This memo records a search for the strain along [11-20] under uniaxial stress at which TaNbN2 (P-6m2) has a density of 11.166 g/cm³, within 0.010 g/cm³, using PET-OMat-S in UPET. Runs are available only at the following settings: 0, +1.5, +3 and +4.5 %.

A first calculation at +1.5 % returns 11.269 g/cm³. Stretching a crystal usually lowers its density. With the value too high, this points to +4.5 % as the next setting. Result: 11.070 g/cm³.

Drawing a straight line through the last two points puts the target near +3.1 %. The run at +3 %, the closest available setting, gives 11.168 g/cm³. This satisfies the tolerance, so no further runs are needed. Total: three runs.